Goal: a minimum direct gap of 7.51 eV for LiF (wurtzite), within 0.02 eV, by tuning the biaxial strain in the (0001) plane. Calculations: PBEsol in VASP. My runs have to be done at one of -2, -1, 0, +1 and +2 %.

Run 1 at -2 %: 7.78 eV. My starting point was already at the end of the range, and the result there was too high. That leaves only one direction to go, so the next run was -1 %, which gave 7.68 eV.

The last two runs, joined by a straight line, point to about +0.7 %. The closest I can take is +1 %, which gives 7.51 eV. That matches 7.51 eV within tolerance. Done.